Minimum direct gap of Mg3Zn2O5 (R-3m) as a function of pressure

Calculations with HSE06 in the unnamed plane-wave code are used to determine the pressure at which Mg3Zn2O5 (R-3m) has a minimum direct gap of 4.01 eV, within 0.02 eV. The geometries come from an earlier relaxation with PBE. Runs can be carried out at 0, 2, 4 and 8 GPa, and at no other settings.

At 8 GPa, the initial calculation yields 4.31 eV. Because the opening run at the extreme end of the range already produced a value above the target, the search could move in one direction only. At 2 GPa the result was 4.08 eV.

The last two runs, joined by a straight line, point to roughly 0.2 GPa. Since 0 GPa is the nearest setting available, it is calculated next and gives 4.00 eV. The result is close enough to the target value of 4.01 eV, so the search ends after three runs.